Sought is the crystal among 14 crystals of the Cu3Au type with a density of 17.695 g/cm³, within 0.500 g/cm³. The density is calculated one candidate at a time with TPSS in VASP. Known values of the mean atomic mass for all candidates are as follows.

| candidate | mean atomic mass (u) |
|---|---|
| FePd3 | 93.8 |
| AgPb3 | 182.4 |
| FeCo3 | 58.2 |
| AgIr3 | 171.1 |
| Ag3Pb | 132.7 |
| MnZn3 | 62.8 |
| AgPt3 | 173.3 |
| MnPt3 | 160.0 |
| AlIn3 | 92.9 |
| ZnAg3 | 97.2 |
| TiAl3 | 32.2 |
| TiPt3 | 158.3 |
| NbRu3 | 99.0 |
| LaSn3 | 123.8 |

For crystals of the Cu3Au type, earlier calculations indicate that the density is mostly higher where the mean atomic mass is higher. Candidates are selected with this in mind.

A density of 9.916 g/cm³ is obtained for ZnAg3, the first candidate. The result is too low. AgPt3, whose mean atomic mass is higher at 173.3 u, follows and gives 18.427 g/cm³. A straight line through the last two points meets the target at a mean atomic mass of about 166.8 u. The nearest remaining crystal is AgIr3 (171.1 u), which gives 19.050 g/cm³. Contrary to the rule of thumb, AgIr3 lies further from the target, which shows that the mean atomic mass alone does not decide. The search goes on. Since the value is too high, TiPt3 is calculated next for its lower mean atomic mass of 158.3 u. The result is 17.371 g/cm³. The search among the crystals ends here, since this one fulfils the condition.